Using VASP with PBEsol, we screen 12 crystals of space group Pm-3m that contain antimony one by one for a Young's modulus of 62.0 GPa within 3.0 GPa.

Each candidate's formation energy, taken from earlier calculations, is listed in the table.

```json
[
  {"candidate": "La4SbP3", "formation energy (eV/atom)": -1.41},
  {"candidate": "La4Sb3As", "formation energy (eV/atom)": -1.29},
  {"candidate": "Sc4Bi3Sb", "formation energy (eV/atom)": -0.79},
  {"candidate": "Li12BiSb3", "formation energy (eV/atom)": -0.63},
  {"candidate": "Sc4SbAs3", "formation energy (eV/atom)": -1.25},
  {"candidate": "Li12Bi3Sb", "formation energy (eV/atom)": -0.59},
  {"candidate": "Mg3SbH3", "formation energy (eV/atom)": 0.23},
  {"candidate": "La4BiSb3", "formation energy (eV/atom)": -1.20},
  {"candidate": "Sc4Sb3As", "formation energy (eV/atom)": -1.04},
  {"candidate": "Ag3SbTe4", "formation energy (eV/atom)": 0.08},
  {"candidate": "Y4SbP3", "formation energy (eV/atom)": -1.47},
  {"candidate": "Ca3SbN", "formation energy (eV/atom)": -1.18}
]
```

Earlier results show that crystals of space group Pm-3m that contain antimony with a higher formation energy mostly have a lower Young's modulus. The selection follows this trend. For Sc4Bi3Sb, the first candidate, the Young's modulus is 85.2 GPa. This is too high, so a crystal with a higher formation energy follows: Li12Bi3Sb (-0.59 eV/atom), giving 58.2 GPa. A straight line through the last two results puts the target at a formation energy of about -0.62 eV/atom. Of the remaining candidates, Li12BiSb3 (-0.63 eV/atom) comes nearest and gives 62.2 GPa. This crystal meets the target of 62.0 GPa, ending the search after three runs.